## Selecting from crystals that contain zirconium by formation energy

The task is to find which of 11 crystals that contain zirconium has a formation energy of -3.401 eV/atom, within 0.100 eV/atom. The formation energy is calculated for one candidate at a time, with MACE-MPA-0 in MACE.

For each candidate, the mean nearest-neighbour distance is already known from previous calculations. The table collects these values.

```
candidate            mean nearest-neighbour distance (Å)
Zr2InTlO6 (Amm2)                                    2.08
ZrHfTi2O8 (P2)                                      1.97
Zr2V3Mn (R-3m)                                      2.67
ZrNb5CN5 (P4mm)                                     2.20
Zr4Hf3In (Pmm2)                                     3.13
Sr2ZrTiO6 (Fm-3m)                                   2.16
ZrTi3Si4 (Pmm2)                                     2.61
CaMgZr2P4 (P4/mmm)                                  2.68
Zr2Al12WMo (Pmmm)                                   2.71
ZrZn4Sb2P2 (P4/mmm)                                 2.55
ZrTa8AlC6 (P-6m2)                                   2.29
```

Among crystals that contain zirconium, a larger mean nearest-neighbour distance mostly goes with a higher formation energy. The search uses this to pick candidates.

ZrTi3Si4 is calculated first. It gives -0.539 eV/atom. The value is above the target. The next candidate should have a smaller mean nearest-neighbour distance. ZrHfTi2O8 has 1.97 Å, and it gives -3.399 eV/atom. This value is close enough to the target. No further crystal is checked.